Strain along [11-20] under uniaxial stress and the volume per atom of SiTe2 (CdI2 type)

At which strain along [11-20] under uniaxial stress does the volume per atom of SiTe2 (CdI2 type) reach 29.23 Å³, within 0.01 Å³? Calculations with BEEF-vdW in VASP answer this question. Only the following settings are available for the runs: -2, -1, 0, +1 and +2 %.

A first run at −1 % results in 29.32 Å³. Because stretching a crystal usually gives it more volume, a value that is too high calls for a move toward −2 %. The run there gives 29.23 Å³. That is close enough to 29.23 Å³, so the search stops after two runs.